A search among crystals of space group P3m1 that contain silicon for a given elastic constant C11

Among 9 crystals of space group P3m1 that contain silicon, the target is an elastic constant C11 of 190.9 GPa to within 10.0 GPa. Calculations use MACE-MPA-0 in MACE and treat one candidate at a time. Values of mean nearest-neighbour distance from earlier calculations are available for all candidates and are shown in the following table.

```
candidate      mean nearest-neighbour distance (Å)
Ni5Ru2Si2Ge2                                2.3609
Si7PbC8                                     1.9275
Si7GeC8                                     1.9077
SiSn3Pb2                                    2.7529
NbMoSi                                      2.4901
Si7SnC8                                     1.9109
Ti2TaSiC2                                   2.2255
Ca4AlGa3Si4H4                               2.0899
CoNiOsSi6                                   2.3396
```

Among crystals of space group P3m1 that contain silicon, a larger mean nearest-neighbour distance has mostly gone with a lower elastic constant C11 in earlier results, and the search uses this as a guide. First, Si7PbC8 is calculated. Its elastic constant C11 is 393.4 GPa. The result exceeds the target. Moving to a larger mean nearest-neighbour distance, we take CoNiOsSi6 (2.3396 Å), which gives 210.5 GPa. Linear estimate from the last two results: a mean nearest-neighbour distance of about 2.3838 Å. Nearest remaining candidate: Ni5Ru2Si2Ge2 (2.3609 Å). Result: 274.5 GPa. The result for Ni5Ru2Si2Ge2 moved away from the target, against the rule of thumb, so the mean nearest-neighbour distance is not all that counts. The search continues. To bring the value down, NbMoSi is chosen for its larger mean nearest-neighbour distance of 2.4901 Å. It yields 186.3 GPa. This value matches the target of 190.9 GPa within the tolerance, so the search ends with this crystal.